### The volume per atom of HfSiO4 (I4_1/amd) as a function of biaxial strain in the (001) plane

The question is at which biaxial strain in the (001) plane the volume per atom of HfSiO4 (I4_1/amd) reaches 10.926 Å³, within 0.020 Å³. Calculations with LDA in VASP answer it. Calculations are available only at 0, +1, +2 and +3 %, so the answer must be chosen from these settings.

At 0 %, the starting point, the result is 10.480 Å³. Because stretching a crystal usually gives it more volume, a value that is too low calls for a move to +2 %. That setting gives 10.777 Å³. A straight line through the last two runs reaches the target near +3.0 %. The nearest available setting, +3 %, gives 10.934 Å³. This meets the target of 10.926 Å³ within the tolerance, and no further runs are needed.